**Screening of crystals that contain magnesium for a target band gap**

Among 16 crystals that contain magnesium, the aim was to find one with a band gap of 0.844 eV within 0.100 eV. The band gap was calculated for one candidate at a time with PBE in CP2K. For each candidate, the volume per atom was already available from earlier calculations and is listed here.

| candidate | volume per atom (Å³) |
|---|---|
| Lu2MgO4 (I4/mmm) | 11.904 |
| MgCdS2 (R-3m) | 19.746 |
| MgHgPbSe3 (P-6) | 27.880 |
| Li4Mg2SnPb (R-3m) | 19.675 |
| Mg4HfSiO8 (C2/m) | 11.119 |
| BaMgTi2O6 (R3m) | 13.026 |
| MgHfTiPbO6 (R3m) | 13.267 |
| MgHfAs2 (I-42d) | 28.248 |
| MgZnCdO3 (Cm) | 13.925 |
| CaMgS2 (R-3m) | 20.508 |
| Ca2MgF6 (P-3m1) | 12.995 |
| Mg4SnN4 (P-43m) | 13.807 |
| MgGeN2 (R3m) | 12.554 |
| MgMnSe2 (P-4m2) | 26.454 |
| MgSc2Tl (Heusler) | 22.984 |
| Mg4SiSnO8 (C2/m) | 11.169 |

Among crystals that contain magnesium, earlier results showed that the band gap was mostly smaller where the volume per atom was larger, and candidates were chosen accordingly.

A first calculation for BaMgTi2O6 yielded a band gap of 2.592 eV. As the last result was too high, the search moved to a larger volume per atom and took Li4Mg2SnPb (19.675 Å³), giving 0.000 eV. Since the value fell short of the target, the next candidate had a smaller volume per atom. This was MgZnCdO3 (13.925 Å³), which gave 0.878 eV. This value agreed with the target of 0.844 eV within the tolerance, and the crystal was taken as the one sought.